A target volume per atom among crystals of four elements

We want a crystal with a volume per atom of 15.329 Å³, to within 0.900 Å³, from a list of 12 crystals of four elements. The calculations, with MACE-MPA-0 in MACE, go one candidate at a time. The following table shows the mean atomic mass of each candidate, a property available before the search begins.

```
candidate	mean atomic mass (u)
Na6CuAgO4 (R-3)	31.1
Cs2Sr8Si3S5 (Fmm2)	67.3
TiGeSn2O8 (P-1)	40.5
Hg2PbTe2Se (Imm2)	157.1
Al2In3Sb3As2 (Imm2)	91.4
MgCdSeS (P3m1)	61.9
Ca2CdGeO5 (Pmm2)	38.4
NbSi2BiO8 (I-4m2)	40.5
BaLa3As3S (P-6m2)	101.4
Al4B2As5P (Cm)	44.6
Zr4ZnPbC2 (P-6m2)	82.7
Li2TaNbS6 (Pmc2_1)	48.0
```

Among crystals of four elements, a higher mean atomic mass has mostly gone together with a larger volume per atom in earlier results, and the search makes use of this.

The first candidate is Al2In3Sb3As2, whose volume per atom comes out at 30.665 Å³. The result is above the target. Turning to a crystal with a lower mean atomic mass, we pick Na6CuAgO4 (31.1 u) and get 15.811 Å³. This is close enough to the target of 15.329 Å³, so this crystal is the one the search was looking for, found after two runs.